At which biaxial strain in the (0001) plane does the density of Ga4InN5 (R-3m) reach 7.75 g/cm³, within 0.01 g/cm³? I ran PBEsol calculations in the unnamed plane-wave code to find out. The settings we could run are -1, -0.5, 0, +0.5 and +1 %. Nothing in between was computed.

Run 1 at 0 % comes out at 7.69 g/cm³. Stretching a crystal usually lowers its density. Given that the value is too low, -1 % is the sensible next setting, and it gives 7.81 g/cm³. The last two runs, joined by a straight line, hit the target at roughly -0.50 %. -0.5 % is the nearest setting I can use, and it gives 7.75 g/cm³. This one is inside the tolerance, and the search ends with three runs.